**Which of the crystals of space group R-3m that contain silicon has the required transverse speed of sound**

Target: a transverse speed of sound of 2.81 km/s, within 0.08 km/s. Candidates: 10 crystals of space group R-3m that contain silicon. Method: PET-MAD-S 1.6 in UPET, one crystal per run. For each candidate we already have the mean nearest-neighbour distance from previous calculations, as listed here:

| candidate | mean nearest-neighbour distance (Å) |
|---|---|
| Mo2SiC | 2.2569 |
| Ti2SiC | 2.2630 |
| TiNbSi2 | 2.5332 |
| Si3Pb3N8 | 1.9218 |
| SiGe5N8 | 1.9004 |
| Nb4WSi5 | 2.5384 |
| Ti5SiN8 | 1.9484 |
| Hf5SiN8 | 2.0380 |
| TiTaSi2 | 2.5377 |
| TiVSi2 | 2.4551 |

We rely on a trend seen earlier for crystals of space group R-3m that contain silicon: where the mean nearest-neighbour distance is larger, the transverse speed of sound is mostly lower. This helps decide which candidate comes next.

Run 1: TiVSi2, giving 3.77 km/s. Since the value is too high, the next choice is TiTaSi2, whose mean nearest-neighbour distance of 2.5377 Å is larger. It yields 2.76 km/s. This is close enough to the target, and the search among the candidates ends here after two runs.